### Locating the strain along [0001] under uniaxial stress that yields a desired volume per atom for CdHgTeS (P3m1)

At which strain along [0001] under uniaxial stress does the volume per atom of CdHgTeS (P3m1) reach 29.589 Å³, within 0.020 Å³? We answer this with AM05 calculations in SIESTA. The accessible settings are restricted to -1.2, 0, +1.2 and +2.4 %.

The search begins at 0 %, with a result of 29.462 Å³. The value obtained so far is too low. It is known that stretching a crystal usually gives it more volume, so the search moves to +2.4 % and obtains 29.741 Å³. A straight line through the last two runs reaches the target at about +1.1 %. The nearest available setting, +1.2 %, gives 29.593 Å³. This value falls inside the tolerance, which concludes the search.